### The biaxial strain in its plane at which CdSnSeS (single layer) reaches a given mean nearest-neighbour distance

To find the biaxial strain in its plane at which CdSnSeS (single layer) has a mean nearest-neighbour distance of 2.567 Å (within 0.001 Å), calculations were run with PBEsol using GPAW 26.7.0. The settings covered by the runs are -1.6, -0.8, 0, +0.8 and +1.6 %. No other settings can be checked with this data.

The search starts at 0 %, where the result is 2.558 Å. Since the value is too low and the direction is not yet known, a second run is made at +1.6 %. The result is 2.553 Å.

Since the result moved away from the target, a run is made at -1.6 % instead. It gives 2.566 Å. This is within the tolerance, and the search ends after three runs.